Identifying a crystal with a prescribed defect formation energy among point defects in crystals that contain zirconium

We searched among 9 point defects in crystals that contain zirconium for one with a defect formation energy of 4.8 eV, within 0.2 eV, calculating the defect formation energy with PBE in the unnamed plane-wave code for one candidate at a time.

For each candidate, the outward shift of the neighbours obtained in earlier calculations is given in the table below.

```
candidate   crystal structure                                                                                defect  mean outward shift of neighbours (Å)
Zr4WC5                   R-3m                                             C vacancy (site 2 of 3), cell of 29 atoms                                  0.10
Zr4HfC2N3                  Cm                                             N vacancy (site 3 of 3), cell of 29 atoms                                  0.07
Zr2Hf4C3N3                 Cm                                             N vacancy (site 3 of 3), cell of 23 atoms                                  0.04
ZrTiN2                   R-3m                                                          Ti vacancy, cell of 31 atoms                                  0.10
Zr2Hf2N3                  R3m  Zr vacancy (3-fold site), −0.8% biaxial strain in the (0001) plane, cell of 27 atoms                                  0.05
YZr2Hf                   P3m1                                      Zr-on-Y antisite (site 1 of 3), cell of 48 atoms                                 -0.04
ZrHfSi2O8                  Pm                                             O vacancy (site 4 of 8), cell of 23 atoms                                  0.09
Zr3CN2                   C2/m                                    Zr vacancy (next to 2 C and 4 N), cell of 23 atoms                                  0.11
ZrTe5                       –                           Te vacancy (next to 1 Te and 2 Zr), sheet, cell of 35 atoms                                 -0.40
```

Among point defects in crystals that contain zirconium, earlier results indicate that a larger outward shift of the neighbours is mostly accompanied by a higher defect formation energy. This relation was used to select the next candidate. The first candidate, the Ti vacancy in ZrTiN2, gives a defect formation energy of 3.5 eV. The value falls short of the target, and we therefore selected the Zr vacancy in Zr3CN2, whose outward shift of the neighbours of 0.11 Å is larger. Its calculation gives 4.8 eV. This crystal is therefore the one sought, and the search ended after two runs.